Which biaxial strain in the (0001) plane puts the volume per atom of ZrHf2TiSe8 (P-3m1) at 23.97 Å³, within 0.09 Å³? Calculations with r2SCAN+D3(BJ) in VASP 6.6.1 settle it. Runs are only available at -2.4, -1.2, 0, +1.2 and +2.4 %.

Starting at 0 %: 24.41 Å³. Stretching a crystal usually gives it more volume. With the current value too high, that points to -1.2 %, and the run there gives 23.95 Å³. That is close enough, so the search stops after two runs.